Worked exercise: from a list of 12 crystals of space group R3m that contain sulfur, identify one with a minimum direct gap of 2.36 eV, give or take 0.10 eV. The calculations use HSE06@PBE in GPAW 26.7.0 and are done one by one. All geometries were taken from earlier relaxations with PBEsol.

The known mean atomic masses of the candidates are these.

```
candidate,mean atomic mass (u)
BaMgSO,52.42
MgCdS2,50.21
Ga2CS,45.88
SnPbTeS,121.39
B2CS,16.42
LiGaTeS,59.08
ZnPbS2,84.17
Al8C4S3O,23.50
BeHgS2,68.43
GePbTeS,109.87
Mg3CdSe3S,56.79
Al2CS,24.51
```

Among crystals of space group R3m that contain sulfur, a higher mean atomic mass has mostly gone with a smaller minimum direct gap in earlier results, and this guides which candidate to try. Take BaMgSO first. Its calculated minimum direct gap is 3.71 eV. To bring the value down, we move to ZnPbS2, whose mean atomic mass of 84.17 u is higher. Its result is 2.31 eV. The answer is ZnPbS2, which gives 2.31 eV. This took two runs.